This memo records a search for the biaxial strain in the plane normal to [001] at which CsSrF3 (cubic perovskite) reaches a volume per atom of 21.25 Å³, give or take 0.04 Å³. All runs use PBEsol in the unnamed code. Only the following settings can be run: -3.5, -1.13, -0.32 and 0 %.

The first run, at -3.5 %, gives 20.09 Å³.

Status: the value is too low. From physics, stretching a crystal usually gives it more volume. I therefore ran -0.32 % next, which returned 21.15 Å³.

The straight line through the last two results meets the target at about -0.02 %. At 0 %, the closest setting, the result is 21.26 Å³.

This value is acceptable, and I stopped the search.